**Tuning of Nb7Co6 (R-3m) toward a target density by means of the biaxial strain in the (0001) plane**

Calculations with PET-MAD-S 1.6, performed in UPET, are used to find the biaxial strain in the (0001) plane that brings the density of Nb7Co6 (R-3m) to 8.55 g/cm³ within 0.02 g/cm³. The set of settings for which runs are possible is limited to 0, +1.5, +3 and +4.5 %.

At 0 %, a value of 9.01 g/cm³ is obtained. The last value was found to be too high. This points to the side of +1.5 %, because stretching a crystal usually lowers its density, and a value of 8.86 g/cm³ was obtained with that setting.

The straight line through the two latest values crosses the target at roughly +4.6 %. Accordingly, +4.5 % is chosen as the nearest available setting, and 8.56 g/cm³ is obtained. The result therefore agrees with the target of 8.55 g/cm³ within the tolerance, so no further runs were made. In total, three runs were required.